This search fixes the strain along [100] under uniaxial stress for which Ga5InN6 (Cm) reaches a density of 6.135 g/cm³, give or take 0.005 g/cm³. Calculations: MACE-MPA-0, MACE 0.3.16. The setup allows runs at 0, +1, +2 and +3 % and at no other settings.

First run at 0 %: 6.165 g/cm³. The current value is too high. Because stretching a crystal usually lowers its density, the search continues with +1 % and gets 6.135 g/cm³. This meets the target of 6.135 g/cm³, so no further runs are needed.